The aim is to determine at which biaxial strain in the (0001) plane the density of HfVCN (R3m) reaches 10.268 g/cm³, within 0.010 g/cm³. This is addressed with calculations at the WC level in SIESTA 5.4.2. Calculations are available only at -1.5, -1, -0.5 and 0 %.

Starting at 0 %, the calculation gives 10.243 g/cm³. Stretching a crystal usually lowers its density, as is known. As the value so far is too low, the search continues with −0.5 %, which produces 10.312 g/cm³. The results for −0.5 % and 0 %, two neighbouring settings, enclose the target of 10.268 g/cm³, and no setting between them is available. Neither result is within the tolerance. The closer one is 0 %, with 10.243 g/cm³, and a straight-line estimate reaches the target at about −0.18 %.